To find the strain along [110] under uniaxial stress that gives RuO2 (rutile) a product of resistivity and mean free path of 13.39 ×10⁻¹⁶ Ω m² (within 0.04 ×10⁻¹⁶ Ω m²), I ran the unnamed code with r2SCAN at several settings. We can only run it at 0, +0.75, +1.5 and +2.25 %.

The first run, at +0.75 %, gave 13.79 ×10⁻¹⁶ Ω m².

That is too high. One run doesn't tell which way to go, so I ran a second one at +2.25 %. It gave 13.02 ×10⁻¹⁶ Ω m².

A straight line through the last two runs reaches the target at about +1.53 %. The nearest available setting is +1.5 %. It gave 13.41 ×10⁻¹⁶ Ω m².

This lies within the tolerance of the target. The search took three runs.